We want to know at what thickness of a hydrogen-capped film with (111) faces the band gap of C (diamond) comes to 7.162 eV, give or take 0.050 eV. To find out, we run SCC-DFTB+LJ in DFTB+. You can pick from 4.1, 8.2, 12.3 and 16.4 Å, and no other settings are possible for the runs.

The first run, at 4.1 Å, gives 8.218 eV.

The first run used the setting at one end of the range, and its result was already too high. That leaves only the settings on one side, so the next run uses 12.3 Å, which gives 7.171 eV. That is close enough to 7.162 eV, and the search ends after two runs.